### A search among crystals of space group C2 for a prescribed band gap

Which of 12 crystals of space group C2 has a band gap of 0.75 eV, within 0.10 eV? The candidates are calculated one by one with vdW-DF-C09 in SIESTA. The formation energy of each candidate is known from earlier calculations and is listed below.

| candidate | formation energy (eV/atom) |
|---|---|
| NiGeP2Se6 | -0.100 |
| TiGe4SnO12 | -1.863 |
| CdGe2SnO7 | -1.609 |
| Al2Cu2SeS3 | -0.884 |
| Mg10AlBi | -0.019 |
| ZnGe2SnO7 | -1.646 |
| MgGe2SnO7 | -1.924 |
| Ga2Cu2SeS3 | -0.654 |
| Si2CO6 | -2.202 |
| Sc2BiSbS4 | -1.431 |
| Mg10GeBi | -0.045 |
| NiSnP2Se6 | -0.127 |

For crystals of space group C2, earlier results indicate that the band gap is mostly smaller where the formation energy is higher. The choice of the next candidate follows this.

The first crystal calculated is Mg10AlBi, with the result 0.00 eV. Since the value is too low, a candidate with a lower formation energy follows, namely NiSnP2Se6 with -0.127 eV/atom. The calculation gives 0.00 eV. The result lies below the target. Moving to a lower formation energy, the next candidate is Ga2Cu2SeS3, at -0.654 eV/atom, and it gives 0.75 eV. Having reached the target after three runs, the search ends with this crystal.